The search concerns which of 12 crystals that contain cadmium has a minimum direct gap of 0.381 eV to within 0.080 eV. Candidates are evaluated one by one using LDA (VWN) in FLEUR MaX-R8.1. All calculations were carried out on structures previously relaxed with PBEsol. For every candidate, the mean atomic mass is already available and is listed below.

```
candidate          structure  mean atomic mass (u)
ZnCdSnO4                Imma                  51.5
Cd3Hg2S5               I-4m2                  89.9
Mg3CdSe2S2              Cmm2                  50.9
ZnCd2SeS2               Imm2                  72.2
ZnCdGe2O6                 R3                  41.9
Cd3HgSeS3               P3m1                  89.1
MgCdSeS                 Pmm2                  61.9
MgCd2S3                 P3m1                  57.6
Ta2Cd2O7               Fd-3m                  63.5
CsCdF3      cubic perovskite                  60.5
CdSnO3                   R-3                  55.8
ZnCd2Se3                P3m1                  87.9
```

Candidates are selected on the basis that, for crystals that contain cadmium, earlier results mostly link a higher mean atomic mass with a smaller minimum direct gap. For MgCd2S3, chosen as the starting candidate, the minimum direct gap is found to be 1.367 eV. The result lies above the target, and the next candidate is therefore Ta2Cd2O7, whose mean atomic mass is higher at 63.5 u. A value of 2.317 eV is obtained. The result for Ta2Cd2O7 moves away from the target, contrary to the rule of thumb, indicating that mean atomic mass alone does not determine the outcome. The search is continued. A higher mean atomic mass is sought next because the value is too high, and Cd3Hg2S5, with a mean atomic mass of 89.9 u, gives 0.161 eV. Taking a straight line through the preceding two results, a mean atomic mass near 87.2 u is predicted. Among the remaining crystals, ZnCd2Se3 (87.9 u) is nearest and yields 0.399 eV. With this value, the target of 0.381 eV is reached, and this crystal was taken as the answer after four runs.